## Searching crystals that contain bismuth for a crystal with a given mean nearest-neighbour distance

Which of 13 crystals that contain bismuth has a mean nearest-neighbour distance of 2.72 Å, within 0.03 Å? We calculate the mean nearest-neighbour distance one candidate at a time with LDA in CP2K. The following table gives the known mean atomic mass for each candidate.

| candidate | mean atomic mass (u) |
|---|---|
| AgBiPI (R3m) | 119 |
| GaBiTeSe2 (R3m) | 113 |
| Al3GaBiAs3 (R3m) | 73 |
| MgNiBi (half-Heusler) | 97 |
| Bi2Sb2Se3S3 (Cm) | 99 |
| TiAlBi2O6 (Fm-3m) | 59 |
| AgBiS2 (R-3m) | 95 |
| ScGeBiTe4 (R3m) | 120 |
| Sc2BiSb (P4/mmm) | 105 |
| Bi2O3 (P4_2/mcm) | 93 |
| MnBiTe3 (C2/m) | 129 |
| InBiO3 (Pnma) | 74 |
| InBi3Se3S3 (R3m) | 107 |

Among crystals that contain bismuth, a higher mean atomic mass mostly goes with a larger mean nearest-neighbour distance, according to earlier results. The search uses this to pick candidates. First we calculate GaBiTeSe2 and obtain 2.77 Å. Too high. We therefore turn to InBi3Se3S3, whose mean atomic mass is lower at 107 u, and obtain 2.77 Å. We are above the target and move to a lower mean atomic mass: Sc2BiSb, at 105 u, yields 2.91 Å. This time the rule of thumb fails: Sc2BiSb moves the result away from the target. We keep in mind that mean atomic mass is not all that counts and go on. To bring the value down, we take AgBiS2, a crystal with a lower mean atomic mass of 95 u. The result is 2.72 Å. This is the crystal in question, and the search ends after four runs.